# Search over pressure for a target mean nearest-neighbour distance of Al3In2As3P2 (R3m)

The aim is a mean nearest-neighbour distance of 2.4361 Å for Al3In2As3P2 (R3m), within 0.0040 Å, and the pressure needed for it is determined by calculation (PBEsol, the unnamed code). The choice of setting is confined to 0, 2, 4 and 8 GPa, as runs cannot be performed anywhere else.

A first run was made at 8 GPa, giving 2.3839 Å.

It is known that pressure usually brings the atoms closer together. As the current value is too low, 4 GPa is chosen for the next run, and a value of 2.4171 Å is obtained.

Drawing a straight line through the last two results gives about 1.7 GPa for the target. At 2 GPa, the nearest setting available, 2.4362 Å was found.

The tolerance is met, so the search is ended here.

For reference, the runs are tabulated below in the sequence in which they were performed.

| pressure (GPa) | mean nearest-neighbour distance (Å) |
|---|---|
| 8 | 2.3839 |
| 4 | 2.4171 |
| 2 | 2.4362 |